# Screening crystals of space group P4/mmm by density

Which of these 8 crystals of space group P4/mmm has a density of 1.73 g/cm³, to within 0.20 g/cm³? We find out by calculating candidates one after another with PBE in VASP 6.6.1.

The mean atomic mass of each candidate is already known and is listed below.

| candidate | mean atomic mass (u) |
|---|---|
| TiH5 | 9 |
| Cd2TeI2 | 121 |
| ErTl3Br | 172 |
| LiSnF3 | 37 |
| Zr2S3 | 56 |
| HfSnSe4 | 102 |
| ScAlSbP3 | 48 |
| KSiH | 23 |

Among crystals of space group P4/mmm, those with a higher mean atomic mass mostly have a higher density as well, judging by earlier results. That shapes which candidate we try.

The first candidate is ScAlSbP3, and its density comes out at 3.82 g/cm³. That is too high, so we move to a crystal with a lower mean atomic mass: TiH5, at 9 u. It gives 1.81 g/cm³. That matches the target of 1.73 g/cm³, and the search ends with this crystal.